# Finding the biaxial strain in the (001) plane that gives ZrMo2 (cubic Laves) a chosen density

We want to know at which biaxial strain in the (001) plane the density of ZrMo2 (cubic Laves) reaches 8.97 g/cm³, within 0.01 g/cm³. We answer this with LDA calculations in CP2K. Runs are available at -0.8, 0, +0.8 and +1.6 % and at no other settings.

The search opens with a run at -0.8 %, which gives 9.02 g/cm³.

The value obtained so far is too high. Since stretching a crystal usually lowers its density, the next run uses 0 %, which gives 8.97 g/cm³.

This is within the tolerance, so the search is complete.